**Reaching a target volume per atom in WMo6C7 (P-6m2) by adjusting the pressure**

For WMo6C7 (P-6m2), the aim is a volume per atom of 10.03 Å³, within 0.01 Å³. The pressure is varied, and each setting is calculated with PBEsol in VASP. No settings other than 0, 2, 4 and 6 GPa can be run.

The first setting tried is 0 GPa. It gives 10.20 Å³. The value so far is too high. It is known that pressure lowers the volume per atom. The next run therefore uses 2 GPa, which gives 10.14 Å³.

Drawing a straight line through the two latest points places the target near 5.7 GPa. The run is made at 6 GPa, the nearest available setting, and gives 10.04 Å³. With this value the target is reached within the tolerance. The search is complete.